The maximum zone-centre phonon frequency without LO shift of B4PN3 (Cm) is to be brought to 1096.6 cm⁻¹, within 2.0 cm⁻¹, by choice of the biaxial strain in the (001) plane. Runs at several settings are calculated with PBEsol in Quantum ESPRESSO. Runs can be performed at the following settings only: -1.5, -0.75, 0, +0.75 and +1.5 %.

At 0 %, a value of 1080.4 cm⁻¹ is found in the first run. This lies below the target. To see which way to go, a second run is made at −1.5 %, which gives 1097.7 cm⁻¹.

Since the tolerance is satisfied, the search stops at this point, after two runs. About −1.405 % is obtained by interpolation as the setting for exactly 1096.6 cm⁻¹.